Finding the share of B replaced by C at which Cr2B (I4/mcm) reaches a target volume per atom

Which share of B replaced by C gives Cr2B (I4/mcm) a volume per atom of 8.86 Å³? We accept results within 0.02 Å³. The calculations use VASP with r2SCAN. The available settings are 0, 25, 50, 75 and 100 %. Runs at any other setting are not possible.

We start at 50 %. The result is 8.99 Å³. This is too high. One run does not show which way to go, so we try 0 %. It gives 9.20 Å³. Fit a straight line to the last two points. It predicts the target at about 81 %. So we try 75 %, which gives 8.92 Å³. The linear estimate from the last two runs is about 91 %. The closest setting we can use is 100 %. There the result is 8.87 Å³. This meets the target. The search is over after four runs.